Target: a minimum direct gap of 1.55 eV, within 0.10 eV, among 9 crystals that contain phosphorus. Candidates are calculated sequentially with LDA in GPAW. The crystal structures were relaxed beforehand with r2SCAN.

The table below gives the known mean atomic mass of every candidate.

| candidate | structure | mean atomic mass (u) |
|---|---|---|
| Al6SbAs2P3 | Cm | 43.87 |
| Li4HgP2 | R-3m | 41.47 |
| AlP | zinc blende | 28.98 |
| P3N5 | Imm2 | 20.37 |
| BaHfP2O8 | P-3m1 | 42.15 |
| Al2GaAsP2 | Imm2 | 43.43 |
| AlGaIn2P4 | Cm | 56.28 |
| LiZnP | half-Heusler | 34.43 |
| Al2GaSbP2 | Imm2 | 51.23 |

The choice of candidate is guided by earlier results for crystals that contain phosphorus: in these, the mean atomic mass and minimum direct gap mostly move in opposite directions, so a higher mean atomic mass points to a smaller minimum direct gap. We begin with AlP, which gives 3.03 eV. Since the value is too high, Li4HgP2 is tried next because of its higher mean atomic mass of 41.47 u. Its result is 1.36 eV. The result lies below the target. We therefore move to a lower mean atomic mass and try LiZnP (34.43 u), which gives 1.51 eV. This is the crystal the search was looking for, so it ends here.